The question is at which isotropic strain the width of the top valence band of C (diamond) equals 9.20 eV, to within 0.06 eV. It is answered by PBEsol calculations carried out in the unnamed plane-wave code. Runs are available only at the following settings: -3, -2.5, -2, -1.5, -0.5, 0, +0.5, +1, +1.5, +2.5 and +3 %.

The first run is made at −3 % and gives 9.34 eV.

The first run used a setting at one end of the available range and gave a value above the target. Only settings on one side remain. The next run uses −2.5 % and gives 9.20 eV. The search is terminated: the tolerance is satisfied after two runs.